**The biaxial strain in the (001) plane that gives CoNi3Si8 (P4/mmm) a chosen volume per atom**

At which biaxial strain in the (001) plane does the volume per atom of CoNi3Si8 (P4/mmm) come to 13.322 Å³, within 0.020 Å³? Calculations with PBE in VASP 6.6.1 answer this. Runs are possible at -1, 0, +1 and +2 % only.

At 0 %, the first calculation gives 13.204 Å³.

The current value is too low. It is known that stretching a crystal usually gives it more volume. This points the search to +2 %, and the run there gives 13.423 Å³.

The last two runs, joined by a straight line, point to about +1.1 %. The search takes +1 %, the nearest available, and obtains 13.308 Å³.

The value falls within the tolerance of the target, which ends the search.